## Finding the biaxial strain in the (001) plane at which Zn3Cd4Te7 (Imm2) reaches a set volume per atom

I want the biaxial strain in the (001) plane at which Zn3Cd4Te7 (Imm2) has a volume per atom of 31.56 Å³, to within 0.03 Å³. The runs are PET-MAD-S 1.6 calculations in UPET. Runs are possible at -2.4, -1.6, -0.8 and 0 % only, so I have to work with those points.

Starting point: 0 %, giving 32.20 Å³. The last result is too high, and stretching a crystal usually gives it more volume. I therefore chose −0.8 % as the next setting. Result: 32.00 Å³. Taking the last two points as a straight line puts the target at roughly −2.56 %, so I go to −2.4 %, the nearest setting. It gives 31.57 Å³. This is close enough to 31.56 Å³, and the search ends.